This part of the report searches 10 crystals of space group P6_3/m for one with a Young's modulus of 120.7 GPa, within 6.0 GPa, and the Young's modulus of each candidate is calculated in turn with PET-MAD-S 1.6 in UPET.

For each of the candidates, the volume per atom had already been calculated previously, and the values are listed below.

```
candidate	volume per atom (Å³)
Si3N4	10.392
Nb3Te4	26.511
Ge3N4	12.308
Nb3S4	19.555
Si3As3N	20.512
Ge3Sb4	34.023
Sc3Ru2	19.810
Hf3Ru2	19.473
BaMo3Te3	26.604
Ti4Al3	16.376
```

Since earlier results for crystals of space group P6_3/m show that a larger volume per atom generally comes with a lower Young's modulus, this was used as a guide in the search.

Starting with Si3N4, the Young's modulus comes out as 313.8 GPa. Because the last result is too high, Nb3Te4 was taken next, as its volume per atom of 26.511 Å³ is larger, and the calculation gives 76.5 GPa. The value is below the target, so the search moves to a candidate with a smaller volume per atom. This is Sc3Ru2, whose volume per atom is 19.810 Å³, and it gives 80.1 GPa. Because the last result is too low, Ti4Al3 was taken next, as its volume per atom of 16.376 Å³ is smaller, and the calculation gives 151.2 GPa. A straight line through the last two results puts the target at a volume per atom of about 17.849 Å³. Of the remaining candidates, Hf3Ru2 comes closest with 19.473 Å³, and it gives 87.3 GPa. This brings the search to an end without a result. The computed values and the rule behind the search point to a volume per atom from 16.376 Å³ to 19.473 Å³ for the crystal we want, and the list of untried candidates contains nothing in that window. The closest we came was Ti4Al3, at 151.2 GPa.